Here we look for a crystal among 11 crystals of space group P-4m2 that contain tellurium with a formation energy of -0.19 eV/atom, within 0.02 eV/atom, calculating the formation energy with r2SCAN in the unnamed code candidate by candidate.

To guide the choice, the mean atomic mass is known for all candidates:

```
candidate   mean atomic mass (u)
Zn2TeSe                    84.33
HfTiTe4                   122.79
Hg2TeS                    140.21
Cd4Te3Se                  113.93
HgPbTe2                   165.75
MgZn2PbTe4                109.08
Zn4Te3Se                   90.41
MgZn2HgTe4                108.26
MgZn2CdTe4                 97.23
CdHgTeS                   118.16
ZnHgTeS                   106.41
```

Earlier results for crystals of space group P-4m2 that contain tellurium show that those with a higher mean atomic mass mostly have a higher formation energy, which helps guide the choice. The first crystal calculated is CdHgTeS. Its formation energy is -0.42 eV/atom. Since the result is below the target, a crystal with a higher mean atomic mass comes next. Hg2TeS, at 140.21 u, gives -0.18 eV/atom. This crystal is within the tolerance, and the search is complete.